# Search among crystals that contain aluminium for a given band gap

Task: among 13 crystals that contain aluminium, find one with a band gap of 1.838 eV (tolerance 0.100 eV). Method: SCAN, in VASP, one candidate per run. Structural relaxation was done separately, with r2SCAN. Already available for all candidates is the mean atomic mass:

```
candidate	structure	mean atomic mass (u)
Al3Pd4Pb	R3	89.2
AlIn3As2N2	Cmm2	68.7
AlGa5As2P4	P3m1	54.1
MnAl2O4	spinel	24.7
ScAlN2	R-3m	25.0
ScAlN2	P4/nmm	25.0
AlIn2AsP2	Cm	65.6
HfAl2MoO8	Cm	38.0
Al3InN4	Amm2	31.5
TiAl3Co3Mo	R-3m	50.2
GaAlN2	C2/m	31.2
NbAl3	Cu3Au type	43.5
Mn4Al5Co	P4/mmm	41.4
```

The choice is guided by earlier results for crystals that contain aluminium, in which those with a higher mean atomic mass mostly have a smaller band gap.

The first candidate is MnAl2O4. Its band gap: 2.517 eV. Too high, so a crystal with a higher mean atomic mass is next: HfAl2MoO8, with mean atomic mass 38.0 u. It gives 1.780 eV. This crystal is the one sought, and the search ends.